The aim of this series of runs is to find the pressure at which the density of Ni7PtSi8 (Cm) reaches 7.08 g/cm³, within 0.01 g/cm³. Each run is a MACE-MPA-0 calculation in MACE. Because runs are possible only at 0, 2.5, 5 and 7.5 GPa, any setting outside this list lies beyond what the data set can address.

The initial run is made at 0 GPa and gives 6.88 g/cm³. The value so far was too low, and since pressure raises the density, the search moved to 2.5 GPa, which gave 6.98 g/cm³. According to a linear estimate based on the last two runs, the target is reached at about 5.0 GPa. The nearest available setting is 5 GPa, where the result is 7.08 g/cm³. With this the search was complete, since the result is within the tolerance.

Each run mentioned in this section appears in the table below, arranged in the order of execution.

| pressure (GPa) | density (g/cm³) |
|---|---|
| 0 | 6.88 |
| 2.5 | 6.98 |
| 5 | 7.08 |